This section records a search for the biaxial strain in the (100) plane that brings the in-plane stress of WSeS (Cm) to -3.98 GPa, with a tolerance of 0.40 GPa. All runs use GFN1-xTB in tblite. Calculations are available only at the following settings: -1.6, -0.8, +0.8 and +1.6 %.

The first run, at +1.6 %, gives 3.32 GPa. The next run uses -0.8 % and gives -1.80 GPa. This choice follows from the value so far being too high, since more stretching needs more tensile stress. The last two runs, joined by a straight line, point to about -1.82 %. The nearest setting that can be used is -1.6 %, giving -3.72 GPa. As this falls within the tolerance, the search is complete.